This memo describes a search among 11 crystals that contain aluminium for one with an effective hole mass of 0.173 mₑ, within 0.010 mₑ. Candidates are calculated one by one with PBEsol+D3 in GPAW. Structural relaxation was carried out in advance with PBEsol, not with the method used for the values reported here.

The candidates and their band gap, as obtained in earlier calculations, are listed in the table below.

```
candidate	structure	band gap (eV)
AlGaInAs3	Imm2	0.476
AlGaHgSe4	I-4	1.352
Al4Bi2SbP	I-42m	0.540
Al3InP4	P-4m2	1.428
Al2InAsP2	P3m1	1.261
Al4As3P	Amm2	1.210
Al6SbAs4P	Cm	1.157
AlGa5As3P3	Cm	1.088
Al7GaN8	Cm	3.795
Ga3AlN4	Pm	2.482
Al4AsP3	Cm	1.325
```

Within crystals that contain aluminium, earlier results show a larger effective hole mass for most of those with a larger band gap. This serves as a guide in choosing among the candidates. For AlGaHgSe4, the first candidate, the calculated effective hole mass is 0.290 mₑ. Since the result exceeds the target, the next candidate should have a smaller band gap. This is Al4Bi2SbP (0.540 eV), which gives 0.120 mₑ. Using a linear estimate from the last two results, the target corresponds to a band gap of about 0.793 eV. AlGa5As3P3 is closest with 1.088 eV, and its calculation yields 0.175 mₑ. This is the crystal that was sought, and the search ends.